**Finding the share of Pb replaced by Mg that gives PbSe (rock salt) a chosen density**

For PbSe (rock salt), we search for the share of Pb replaced by Mg that gives a density of 7.4 g/cm³, within 0.2 g/cm³, using PBEsol as implemented in Quantum ESPRESSO 7.5. We compute this quantity only at 0, 25, 50, 75 and 100 %.

At 50 %, the calculation yields 6.5 g/cm³.

This is too low, and a single run does not show which way to go, so we add a second run at 75 %, which gives 5.4 g/cm³.

From a linear estimate, the target lies at about 30 %. The nearest setting we can use is 25 %, and it yields 7.5 g/cm³.

With this value inside the tolerance around the target of 7.4 g/cm³, the search concludes.